**Finding the pressure that gives Al4As3N (Amm2) the wanted lattice parameter b**

Using PET-MAD-S 1.6 in UPET, we look for the pressure at which the lattice parameter b of Al4As3N (Amm2) equals 7.4765 Å to within 0.0080 Å. Keep in mind that calculations are available only at 0, 2, 4, 6 and 8 GPa, so the answer has to be one of these settings.

Starting at 0 GPa, we find 7.5906 Å. So far the result is too high. Recall that pressure usually shortens the lattice parameters. Following that, we try 2 GPa next and obtain 7.5412 Å.

The linear estimate through the last two runs is about 4.6 GPa. At 4 GPa, the nearest setting available, the result is 7.4958 Å. Since the last step helped but did not reach the target, we push on to 6 GPa and get 7.4542 Å. Between 4 GPa and 6 GPa there is no further setting to try, and neither of them is within the tolerance of the target, which lies between their results. The best we can report is 4 GPa, giving 7.4958 Å. If we draw a straight line between the two results, it crosses 7.4765 Å near 4.9 GPa.